Target band gap of LuNiSb (half-Heusler): scan over share of Lu replaced by Y

Calculations with LDA in GPAW were run for LuNiSb (half-Heusler) to find the share of Lu replaced by Y giving a band gap of 0.286 eV, within 0.005 eV. Runs were limited to 0, 25, 50, 75 and 100 %, and the answer was sought among these settings only.

The search began with a run at 0 % and a result of 0.221 eV. The first result, obtained at the end of the available range, was too low. Only one direction was left to search, and 25 % was tried next. It gave 0.242 eV. From the last two runs, a linear estimate placed the target near 77 %. We used the closest available setting, 75 %, and obtained 0.288 eV. This was close enough to the target, and we stopped the search at that point.

Below, the runs are listed in the order they were made.

```
share replaced (%),band gap (eV)
0,0.221
25,0.242
75,0.288
```